Finding the share of Se replaced by Te that gives Cd4SeS3 (P3m1) the wanted lattice parameter c

To find at which share of Se replaced by Te the lattice parameter c of Cd4SeS3 (P3m1) comes to 13.8038 Å, within 0.0200 Å, we ran calculations with Stillinger-Weber in LAMMPS. Calculations can be run only at the following settings: 0, 33.3, 66.7 and 100 %.

Starting at 100 %, the calculation gives 13.9500 Å.

The starting setting sat at the edge of what is available, and the value it produced is too high. That leaves only settings on one side. Running 66.7 % next gives 13.8160 Å.

This meets the tolerance, and no further runs are needed.